Finding the biaxial strain in the (100) plane that gives ZrTiSi2 (P2_1/m) a chosen volume per atom

Using PBEsol in VASP 6.6.1, we look for the biaxial strain in the (100) plane that brings the volume per atom of ZrTiSi2 (P2_1/m) to 16.466 Å³, within 0.040 Å³. Calculations are available at 0, +1, +2 and +3 % and at no other settings.

A first calculation at 0 % yields 15.993 Å³. To correct a value that is too low, we use the fact that stretching a crystal usually gives it more volume. This leads to +2 %, and the run gives 16.468 Å³. This is within the tolerance, so the search ends after two runs.